### Screening crystals that contain rubidium for a chosen value of the band gap

Among 13 crystals that contain rubidium, the aim is to find one with a band gap of 2.155 eV, within 0.200 eV, calculating one candidate at a time with PBE in FLEUR MaX-R8.1. Relaxed structures were taken from a prior step with r2SCAN.

The following table gives the known mean atomic mass of every candidate.

| candidate | structure | mean atomic mass (u) |
|---|---|---|
| RbAu | CsCl type | 141.2 |
| RbCuSe | half-Heusler | 76.0 |
| CsRbH2 | P4/mmm | 55.1 |
| Rb2KBi | F-43m | 104.8 |
| RbNaSe | half-Heusler | 62.5 |
| RbInTe2 | I4/mcm | 113.9 |
| Rb3NaH4 | Pmmm | 35.4 |
| RbHgCl3 | cubic perovskite | 78.5 |
| RbKSr2Cl6 | Cmmm | 51.3 |
| RbCd2AsSe | I-4m2 | 92.8 |
| Rb2S | antifluorite | 67.7 |
| Rb3AuO | Pm-3m | 93.9 |
| RbBr | CsCl type | 82.7 |

Among crystals that contain rubidium, a higher mean atomic mass has mostly gone with a smaller band gap in earlier results, and the choice of candidates follows this.

First, Rb3AuO is calculated, giving a band gap of 0.158 eV.

Next comes CsRbH2, chosen for its lower mean atomic mass of 55.1 u because the last result was too low, and it yields 2.152 eV.

With this result inside the tolerance, the search among crystals ends after two runs.